This entry records a search over strain along [001] under uniaxial stress for Ti4Si7Ge (C2). The target is a mean nearest-neighbour distance of 2.552 Å, within 0.004 Å, and each run is a PET-OMat-S calculation in UPET. The available runs cover -1.2, 0, +1.2 and +2.4 % and nothing in between.

The first run, at −1.2 %, gives 2.524 Å. With the value too low, I used what is known from physics: stretching a crystal usually moves its atoms apart. That pointed me to 0 %, and the run gave 2.542 Å. From a straight line through the last two runs I expect the target near +0.7 %, so I go to +1.2 %, the closest available. The result is 2.561 Å. I found no setting that works. 0 % and +1.2 % are neighbouring settings, and the target of 2.552 Å lies between their results, but neither result is within the tolerance. The closer one is +1.2 %, at 2.561 Å. A straight line between the two results reaches the target at about +0.6 %.

Each run discussed in this entry appears in the following table, in the order it was made.

```
strain (%)  mean nearest-neighbour distance (Å)
−1.2                                      2.524
0                                         2.542
1.2                                       2.561
```